Goal: find the biaxial strain in the (110) plane at which BaTiO3 (P4mm) has an electronic permittivity of 6.287, within 0.020. We use PBEsol calculations in the unnamed code. Values are available at -2.4, -1.6, -0.8 and 0 %. Other settings have no entries.

At 0 %, the first run gives 6.205.

The first run used a setting at one end of the range. Its result was too low. Only settings on one side are left. The next run uses −1.6 % and gives 6.408.

A linear estimate places the target at about −0.65 %. So the next run is at −0.8 %, which gives 6.301.

This matches the target of 6.287 within the tolerance. The search stops after three runs.